### Setting the biaxial strain in the (010) plane to match a wanted volume per atom for CuSn4 (Ccce)

This search looks for the biaxial strain in the (010) plane that brings the volume per atom of CuSn4 (Ccce) to 25.06 Å³ within 0.04 Å³, using the unnamed code with PBE. Only the following settings are available for runs: -3, -1.5, 0, +1.5 and +3 %.

We start at 0 % and get 24.70 Å³. So far the value is too low, and stretching a crystal usually gives it more volume. That points to +3 % as the next setting, and it gives 25.17 Å³.

The target lies between the results at 0 % and +3 %, so we try +1.5 %, which sits between them. It gives 25.08 Å³. The result falls within the tolerance, which completes the search. Interpolated between runs, the setting for exactly 25.06 Å³ comes to about +1.42 %.